Here the task is to find the pressure that brings the isotopically pure lattice thermal conductivity at 300 K of ZrNCl (R-3m) to 16.55 W/(m K), with a tolerance of 0.20 W/(m K). The runs are done with PBE+D3(BJ) in VASP. Runs are possible at 0, 1.5, 3, 4.5 and 6 GPa, and at no other settings.

I begin at 3 GPa, which gives 15.11 W/(m K).

This falls short of the target. To see which way the value moves, I add a run at 4.5 GPa and get 15.81 W/(m K).

A linear estimate based on the last two runs points to about 6.1 GPa. At 6 GPa, the nearest available setting, the result is 16.57 W/(m K).

The result lies within the tolerance of the target, so I am done after three runs.